### Crystals that contain copper: looking for a suitable Fermi velocity

To find a crystal with a Fermi velocity of 1.73 ×10⁵ m/s (within 0.30 ×10⁵ m/s) among 10 crystals that contain copper, I ran PBE calculations in VASP 6.6.1, one candidate after another.

Here are the mean nearest-neighbour distances of the candidates, as known from previous calculations:

```
candidate         mean nearest-neighbour distance (Å)
CuAuPtSn (F-43m)                                2.802
CuRu (WC type)                                  2.631
FeCu2 (fluorite)                                2.423
TiAlNiCu (P4mm)                                 2.544
CoCuSbP (P3m1)                                  2.376
LaCuO2 (P3m1)                                   2.250
LaCuAg (P-6m2)                                  2.852
GaCu2 (I4/mmm)                                  2.576
CuSn (R-3m)                                     2.780
CuAu2 (P-3m1)                                   2.687
```

I chose candidates with one trend in mind: in earlier results for crystals that contain copper, those with a larger mean nearest-neighbour distance tend to have a higher Fermi velocity.

The first candidate was TiAlNiCu, with a Fermi velocity of 3.58 ×10⁵ m/s.

That is too high, so the next candidate had a smaller mean nearest-neighbour distance: CoCuSbP, at 2.376 Å. It gave 4.99 ×10⁵ m/s.

The value for CoCuSbP moved away from the target rather than towards it, a sign that the mean nearest-neighbour distance alone doesn't decide things. Being above the target, this pointed towards a smaller mean nearest-neighbour distance, so I took LaCuO2 next, with a mean nearest-neighbour distance of 2.250 Å, and got 1.63 ×10⁵ m/s.

So this is the crystal in question, and the search ended after three runs.